## Mg14AgSb (P-6m2): finding the right strain along [0001] under uniaxial stress for a target mean nearest-neighbour distance

We want the mean nearest-neighbour distance of Mg14AgSb (P-6m2) at 3.1139 Å, within 0.0030 Å, and need the strain along [0001] under uniaxial stress that gets us there. Method: r2SCAN, program: VASP. The available settings are limited to -2, -1, 0, +1 and +2 %, and the answer must be sought among these.

Run 1 at 0 % gives 3.0915 Å. +2 % is the next setting to try, since the current value is too low and stretching a crystal usually moves its atoms apart. It comes out at 3.1143 Å. This falls within the tolerance of the target, and the search ends after two runs.